At which biaxial strain in the (001) plane does the minimum optical phonon frequency of BaSnO3 (cubic perovskite) reach 141.74 cm⁻¹, within 0.60 cm⁻¹? Calculations with PET-MAD-S 1.6+D3(BJ) in UPET answer this. The available settings are -3, -2, -1 and 0 %. No others can be used.

The first run, at 0 %, gives 133.36 cm⁻¹.

The search started from an extreme setting. That run gave a value that was too low. All remaining settings therefore lie on one side. The next choice was -2 %, which gave 141.90 cm⁻¹.

This meets the target of 141.74 cm⁻¹ within the tolerance. The search ends after two runs.